### Selecting one of the crystals of the CsCl type by its density

Which of 11 crystals of the CsCl type has a density of 14.922 g/cm³, within 0.400 g/cm³? The density is calculated for one candidate at a time, with MACE-MPA-0 in MACE.

The table lists the candidates with their known mean atomic mass.

| candidate | mean atomic mass (u) |
|---|---|
| LiAu | 101.95 |
| GaIr | 130.97 |
| ReW | 185.03 |
| IrRu | 146.64 |
| MgAu | 110.64 |
| TiNb | 70.39 |
| MgIn | 69.56 |
| TaRu | 141.01 |
| MnAl | 40.96 |
| MnRh | 78.92 |
| VCo | 54.94 |

Earlier results for crystals of the CsCl type show that those with a higher mean atomic mass mostly have a higher density. This trend guided the choice of candidates. The first candidate is ReW. Its density is 19.958 g/cm³. The value is too high. The search moves to a lower mean atomic mass. TaRu, with 141.01 u, gives 14.731 g/cm³. This crystal is therefore the one sought.